**Finding a given minimum direct gap among crystals that contain tantalum**

To find which of 10 crystals that contain tantalum comes within 0.1 eV of a minimum direct gap of 3.0 eV, I ran LDA in ABINIT 10.8.3 for one candidate at a time. Previous calculations provide the volume per atom for all candidates, as follows:

\begin{tabular}{lr}
\hline
candidate & volume per atom (Å³) \\
\hline
TaAlPt (half-Heusler) & 17.665 \\
Ta2PbO6 (P-31m) & 13.841 \\
Sr2TaAlO6 (Fm-3m) & 11.306 \\
TaTlPt (half-Heusler) & 19.785 \\
TaInPt (half-Heusler) & 19.284 \\
TaGaPt (half-Heusler) & 17.490 \\
TaRuBi (half-Heusler) & 19.770 \\
TaRuP (half-Heusler) & 15.867 \\
TaRuSb (half-Heusler) & 18.732 \\
TaRuAs (half-Heusler) & 16.802 \\
\hline
\end{tabular}

In earlier results for crystals that contain tantalum, the minimum direct gap was mostly smaller where the volume per atom was larger. I took this as the guide for the search.

For TaRuSb, the first candidate, the result is 1.8 eV. Since the value is too low, the next choice is TaRuP, whose volume per atom is smaller at 15.867 Å³. The result is 1.7 eV. Contrary to expectation from volume per atom, the result for TaRuP lies further from the target. The search continues with another candidate. Since the value is too low, the next choice is Sr2TaAlO6, whose volume per atom is smaller at 11.306 Å³. The result is 3.7 eV. A straight line through the last two results puts the target at a volume per atom of about 12.902 Å³. Of those left, Ta2PbO6 comes nearest (13.841 Å³), and it gives 3.0 eV. This is the crystal in question. The search is finished after four runs.